The task is to find the biaxial strain in the (001) plane at which SiO2 (rutile) has a band gap of 6.9 eV, to within 0.1 eV. The calculations use HSE06@PBE in GPAW. All structures were first relaxed with PBE. Only then were the listed properties calculated, with a different method. For this question, results exist at -1.5, 0, +1.5 and +3 % only.

We begin at 0 %, where the calculation gives 7.2 eV.

Too high so far. A second point is needed to see the direction, and the run at -1.5 % gives 7.4 eV.

The last step went the wrong way, so the next run is on the other side, at +1.5 %. It gives 6.9 eV.

The value is within the tolerance, which completes the search after three runs.